Among 15 crystals of three elements, one with a shear modulus of 190.6 GPa is sought. The tolerance is 4.0 GPa. Calculations use PBE in VASP 6.6.1 and cover one candidate per run.

Earlier calculations give the volume per atom for every candidate. The table lists them.

| candidate | volume per atom (Å³) |
|---|---|
| Hf2AlGa (Cmmm) | 18.6 |
| Ba2SnO4 (I4/mmm) | 17.1 |
| Hf2CN (P4/mmm) | 12.1 |
| NaCuI2 (P4/mmm) | 28.4 |
| Na3CuI4 (P-43m) | 40.6 |
| Zn4Te3Se (R3m) | 28.0 |
| ZnCdSe2 (P3m1) | 26.6 |
| ScAuHg2 (Heusler) | 20.4 |
| MgZnSe2 (R3m) | 25.2 |
| LiZnP (half-Heusler) | 15.8 |
| Ag4SO (P-43m) | 22.2 |
| YIn4N5 (I4/m) | 13.4 |
| Sr3PbF8 (Pm-3m) | 17.1 |
| HfSiC2 (P-4m2) | 13.2 |
| AlGa4P5 (I-4m2) | 20.9 |

For crystals of three elements, earlier results link the volume per atom to the shear modulus. A larger volume per atom mostly means a lower shear modulus. Candidates are chosen accordingly. The first candidate is Sr3PbF8. Its shear modulus comes out as 29.1 GPa. The result falls short. The search moves to a smaller volume per atom. The candidate is HfSiC2, at 13.2 Å³. The result is 43.4 GPa. The last result is too low. A crystal with a smaller volume per atom is next. This is Hf2CN, with a volume per atom of 12.1 Å³. It gives 193.1 GPa. This crystal matches the target of 190.6 GPa. The search is complete after three runs.